We looked for the biaxial strain in the (010) plane at which Zr2NbV2Re (C2/m) has a strain normal to the plane of -1.48 %, to within 0.30 %, using PET-MAD-S 1.6 in UPET. Runs were only possible at -3, -1.5, +1.5 and +3 %.

Starting at +3 %, we obtained -3.29 %.
Because a crystal that is stretched in a plane usually gets thinner across it and the last result was too low, the next setting followed directly: +1.5 %. Its run gave -1.56 %.
The value was within the tolerance, so we stopped after two runs.